Search over strain along [100] under uniaxial stress for BaAgSeF (P4/nmm). Target volume per atom: 21.59 Å³ within 0.01 Å³. Each run is a PBEsol calculation in VASP 6.6.1. Calculations can be done for 0, +1, +2 and +3 % and for no other settings.

Run 1, at 0 %: 21.45 Å³.

Stretching a crystal usually gives it more volume. The value so far is too low. So +1 % is tried next. It gives 21.52 Å³.

Drawing a straight line through the two latest runs points to about +2.0 %. So the next run is at +2 %, which gives 21.59 Å³.

Target met: +2 % gives 21.59 Å³. Runs made: three runs.